**Finding the pressure that gives HCl (I4mm) a wanted change in volume per atom**

Calculations with rev-vdW-DF2 in VASP 6.6.1 are used to determine the pressure at which the change in volume per atom of HCl (I4mm) comes to -11.082 %, within a tolerance of 0.700 %. Runs can be made at 1, 2, 3 and 4 GPa, but not at values in between or beyond these.

We begin at 2 GPa, where the calculation yields -16.644 %.

This is too low, and a single run does not tell us which way to move, so a second run is made at 3 GPa. It gives -20.833 %.

If the last two results are joined by a straight line, the target falls at about 0.7 GPa. The closest setting on offer is 1 GPa, which gives -10.629 %.

The result is close enough to the target value of -11.082 % to fall within the tolerance, and the search is complete after three runs.